This search looked for the biaxial strain in the (11-20) plane that brought the minimum direct gap of GaAlN2 (P3m1) to 3.584 eV, within 0.009 eV, using r2SCAN calculations in the unnamed plane-wave code. No runs were possible at settings other than -3, -2, -1 and 0 %.

The search began at 0 %, which gave 3.395 eV. Because the first run had already used an extreme setting and its value was too low, the search could only move in one direction. The next run used -1 %, which gave 3.471 eV.

Continuing the same way, the next run was made at -2 %, giving 3.533 eV. A straight line through the last two runs reached the target at about -2.8 %. The nearest available setting was -3 %, which gave 3.579 eV. That value was close enough to 3.584 eV, and the search stopped there, having taken four runs.